### Finding the strain along [001] under uniaxial stress at which TiPtGe (half-Heusler) reaches a target volume per atom

Calculations at the PBE level in SIESTA were used to locate the strain along [001] under uniaxial stress at which TiPtGe (half-Heusler) attains a volume per atom of 18.045 Å³, to within 0.004 Å³. Runs can be carried out only at 0, +0.8, +1.6 and +2.4 %, with no intermediate settings.

At 0 %, the initial run returns 17.996 Å³.

With the current value too low, the choice of the next setting follows from the fact that stretching a crystal usually gives it more volume. Accordingly, +0.8 % is calculated next and yields 18.023 Å³.

According to a linear estimate from the last two runs, the target is reached at about +1.45 %. At +1.6 %, the closest available setting, we find 18.047 Å³.

This value is within the tolerance, so the search ends after three runs.

The following table gathers the complete set of runs from the preceding discussion, ordered as they were made.

\begin{tabular}{lr}
\hline
strain (\%) & volume per atom (Å³) \\
\hline
0 & 17.996 \\
0.8 & 18.023 \\
1.6 & 18.047 \\
\hline
\end{tabular}